# Finding the pressure that gives PtIr (C2/m) a chosen lattice parameter b

The question here is which pressure brings the lattice parameter b of PtIr (C2/m) to 2.766 Å, with a tolerance of 0.001 Å. The runs were done with PBE in CP2K. We can run the calculations at 0, 2, 4, 6 and 8 GPa, and at no other settings.

We start at 6 GPa and obtain 2.760 Å.

Our value is too low. It is known that pressure usually shortens the lattice parameters. Following that, we try 4 GPa and obtain 2.766 Å.

That is close enough to the target of 2.766 Å, and the search stops.